This section seeks the biaxial strain in the (001) plane that brings the density of Ta2Nb3N5 (Cm) to 11.042 g/cm³ within 0.030 g/cm³, using a series of PET-MAD-S 1.6 calculations in UPET 0.3.1. The set of settings at which calculations were possible is limited to -2, -1, 0, +1 and +2 %.

A first run is made at +2 %, giving 10.563 g/cm³. Given that the present result is too low, and given that stretching a crystal usually lowers its density, the appropriate next setting is 0 %. It gives 10.879 g/cm³. The last two results, joined by a straight line, indicate a setting of about -1.0 %. The next run uses the closest available value, -1 %, and gives 11.044 g/cm³. This lies within the tolerance around the target of 11.042 g/cm³, and the search ends after three runs.